The task: among 10 films that contain iodine, find one with an electron affinity of 3.039 eV, within 0.100 eV. Each candidate takes a PBEsol calculation in the unnamed code, run one after another.

The table below lists the mean nearest-neighbour distance of every candidate, taken from earlier calculations.

```json
[
  {"candidate": "Cs2PtI2Br4(110)", "crystal structure": "–", "film": "8 Å, I at the surface", "mean nearest-neighbour distance (Å)": 2.77},
  {"candidate": "InI(010)", "crystal structure": "–", "film": "12 Å, In at the surface", "mean nearest-neighbour distance (Å)": 3.19},
  {"candidate": "KInI2(010)", "crystal structure": "–", "film": "12 Å, K at the surface", "mean nearest-neighbour distance (Å)": 3.34},
  {"candidate": "Cd2As3I(001)", "crystal structure": "C2/c", "film": "7.8 Å", "mean nearest-neighbour distance (Å)": 2.59},
  {"candidate": "SrBiIO2(100)", "crystal structure": "Cmcm", "film": "11.7 Å", "mean nearest-neighbour distance (Å)": 2.44},
  {"candidate": "Cs3RbI2Br2(10-10)", "crystal structure": "R-3m", "film": "6.0 Å", "mean nearest-neighbour distance (Å)": 3.46},
  {"candidate": "Cs3Rb3IBr2Cl3(010)", "crystal structure": "Cmm2", "film": "8.7 Å", "mean nearest-neighbour distance (Å)": 3.46},
  {"candidate": "AgIO4(001)", "crystal structure": "I4_1/a", "film": "5.8 Å", "mean nearest-neighbour distance (Å)": 1.88},
  {"candidate": "CuAgI2(11-20)", "crystal structure": "P3m1", "film": "10.8 Å", "mean nearest-neighbour distance (Å)": 2.59},
  {"candidate": "NaInI2(010)", "crystal structure": "–", "film": "12 Å, Na at the surface", "mean nearest-neighbour distance (Å)": 3.17}
]
```

We can use a trend from earlier results: in films that contain iodine, a larger mean nearest-neighbour distance usually comes with a smaller electron affinity.

Starting with AgIO4(001), we get an electron affinity of 6.777 eV.

Too high. We pick a crystal with a larger mean nearest-neighbour distance, NaInI2(010) (3.17 Å), and get 2.750 eV.

That is too low, so the next crystal should have a smaller mean nearest-neighbour distance: Cs2PtI2Br4(110), with 2.77 Å. It gives 4.755 eV.

After three runs, we stop. The results and the search rule point to a mean nearest-neighbour distance between 2.77 Å and 3.17 Å for the wanted crystal. No candidate left untried has a value there. The nearest we found was 2.750 eV, for NaInI2(010).